**Locating a required refractive index among crystals of space group P6_3mc**

Among 11 crystals of space group P6_3mc, we seek a refractive index of 4.033, within 0.080. Each trial is one PBE+D3(BJ) calculation in VASP.

Below, minimum direct gap for each candidate, taken from earlier calculations.

| candidate | minimum direct gap (eV) |
|---|---|
| CdCl2 | 3.53 |
| MoSeS | 1.59 |
| Al2SeS | 2.35 |
| MoTeS | 1.30 |
| SnS2 | 1.43 |
| LaTeCl | 2.36 |
| MoTeSe | 1.30 |
| MgI2 | 3.77 |
| CdBr2 | 2.79 |
| CdI2 | 2.30 |
| CaI2 | 4.15 |

Earlier results for crystals of space group P6_3mc show that a larger minimum direct gap mostly goes with a lower refractive index. This guides the choice. We start with SnS2: 2.808. To bring the value up, we choose a smaller minimum direct gap. MoTeS has 1.30 eV and gives 4.058. This crystal meets the tolerance and ends the search.